# Selecting from films with (100) faces that contain nitrogen by minimum direct gap

Using PBEsol in VASP, we calculate the minimum direct gap of 13 films with (100) faces that contain nitrogen one at a time until one comes to 1.83 eV, within 0.04 eV.

We already have the mean nearest-neighbour distance for each candidate from previous calculations:

| candidate | crystal structure | film | mean nearest-neighbour distance (Å) |
|---|---|---|---|
| Ga2PN(100) | Pmn2_1 | 7.0 Å | 1.993 |
| NaNO2(100) | Imm2 | 8.9 Å | 1.551 |
| InAlN2(100) | Pna2_1 | 5.7 Å | 1.868 |
| AlGaInN3(100) | P2_1 | 14.7 Å | 1.929 |
| GaAl3N4(100) | Pmn2_1 | 4.7 Å | 1.833 |
| RbAsC2N2(100) | – | 9 Å, As at the surface | 1.581 |
| Ga2AsN(100) | Pmn2_1 | 3.6 Å | 1.991 |
| Si2Ge2PN3O2(100) | – | 10 Å, P at the surface | 1.736 |
| AlGa2N3(100) | Cmc2_1 | 4.7 Å | 1.854 |
| Hf2N2O(100) | C2/m | 4.4 Å | 2.030 |
| NbNO(100) | I4_1md | 3.9 Å | 1.924 |
| GaNO4(100) | I-4 | 9.1 Å | 1.428 |
| In5AsP2N2(100) | I-4m2 | 3.9 Å | 2.251 |

Among films with (100) faces that contain nitrogen, a larger mean nearest-neighbour distance has mostly gone together with a smaller minimum direct gap in earlier results, and we use this to choose.

The first candidate is AlGa2N3(100), with a minimum direct gap of 1.53 eV.

The result lies below the target. We therefore move to Si2Ge2PN3O2(100), with a smaller mean nearest-neighbour distance of 1.736 Å, and obtain 1.94 eV.

From a straight line through the last two results, the target should lie at a mean nearest-neighbour distance of about 1.768 Å. Among the remaining crystals, GaAl3N4(100) is closest with 1.833 Å. Its result is 1.83 eV.

This is the crystal we were looking for, and the search ends here.